At which pressure does the band gap of Rb2S (antifluorite) reach 2.243 eV, give or take 0.020 eV? Calculations with AM05 in ABINIT can answer that. The choice is limited to the settings that can actually be calculated, namely 0, 1.5, 3 and 6 GPa.

A first calculation at 0 GPa yields 2.070 eV. The opening run sat at one end of the range of settings, and its value was too low. With only one direction left to explore, we move to 3 GPa, which produces 2.365 eV. A linear estimate from the last two runs points to about 1.8 GPa. The nearest setting we can use is 1.5 GPa, and it gives 2.240 eV. This meets the target of 2.243 eV within the tolerance, so no further runs are needed. In all, the search took three runs.